### Search among crystals that contain zinc for a given minimum optical phonon frequency

Which of 12 crystals that contain zinc has a minimum optical phonon frequency of 92.51 cm⁻¹ within 4.00 cm⁻¹? Minimum optical phonon frequency is calculated one candidate at a time with SevenNet-l3i5+D3(BJ) in SevenNet.

Known volumes per atom of the candidates, taken from earlier calculations, are listed below.

| candidate | volume per atom (Å³) |
|---|---|
| Zn3Cd2Te5 (R3m) | 30.8 |
| Mg3ZnSi2Sn2O12 (P1) | 11.3 |
| Zn3CdO4 (Amm2) | 13.2 |
| ZnAg2SnS4 (I-42m) | 22.6 |
| MgZn2Cd3Te6 (P3m1) | 32.3 |
| ZnCdO2 (R3m) | 14.3 |
| MgZn5O6 (R3) | 12.1 |
| Zn3CdHg2Se6 (Cm) | 25.9 |
| MgZn3Se4 (Cm) | 23.6 |
| TiZn2PbO6 (R3) | 11.4 |
| TiZn2GeO6 (R3) | 10.1 |
| TiZn2SnO6 (R3) | 10.9 |

Previous results for crystals that contain zinc mostly pair a larger volume per atom with a lower minimum optical phonon frequency, and candidates are chosen accordingly. MgZn2Cd3Te6 first. Its minimum optical phonon frequency comes out as 17.28 cm⁻¹. Since the result falls short, the next pick has a smaller volume per atom: ZnCdO2 at 14.3 Å³, yielding 60.30 cm⁻¹. Since the target is undershot, the next candidate is TiZn2SnO6, whose volume per atom is smaller at 10.9 Å³, and it returns 95.96 cm⁻¹. Close enough to 92.51 cm⁻¹, so this is the crystal sought.